### Finding the strain along [100] under uniaxial stress that gives Li4BrCl3 (Cmmm) a chosen minimum direct gap

At which strain along [100] under uniaxial stress does the minimum direct gap of Li4BrCl3 (Cmmm) come to 5.467 eV, within 0.008 eV? We determine this with PBE in GPAW. The available settings are -3, -2, -1 and 0 %, and no others.

Our first run uses 0 % and returns 5.411 eV.

A first result below the target at the outermost setting leaves only one direction open. The search therefore turns to −1 % and finds 5.467 eV.

The value falls within the tolerance, and the search concludes here.